### Setting the minimum direct gap of CS14 (R-3m) by adjusting the pressure

Using VASP 6.6.1 at the r2SCAN+rVV10 level, I search for the pressure that brings the minimum direct gap of CS14 (R-3m) to 2.702 eV, with a tolerance of 0.010 eV. The structures used here had been relaxed beforehand with HSE06+D3, a different method. I could only run calculations at 0, 0.5, 1 and 2 GPa, so the answer is restricted to these settings.

At 0 GPa, the first calculation yields 2.931 eV. I began at an extreme of the setting range and obtained a value above the target. That left settings on one side only, and I continued with 0.5 GPa, which yielded 2.865 eV. A straight line through the last two runs reaches the target at about 1.73 GPa. The nearest available setting is 2 GPa, which gives 2.706 eV. This matches the target of 2.702 eV within the tolerance, so I stopped the search after three runs.